We sought the biaxial strain in the (0001) plane at which the strain normal to the plane of GaAlN2 (P3m1) reaches 0.97 %, within 0.10 %. The strain normal to the plane was calculated with PET-MAD-S 1.6 in UPET 0.3.1. Only -2, -1, +1 and +2 % are available as settings for the runs.

The run at +1 % gives −0.52 %. The current result is too low. Because a crystal that is stretched in a plane usually gets thinner across it, the search moved to −1 %, which gave 0.51 %.

A straight line through the last two runs points to about −1.9 %. The run at −2 %, the nearest setting, gives 1.00 %. This lies within the tolerance, which ends the search after three runs.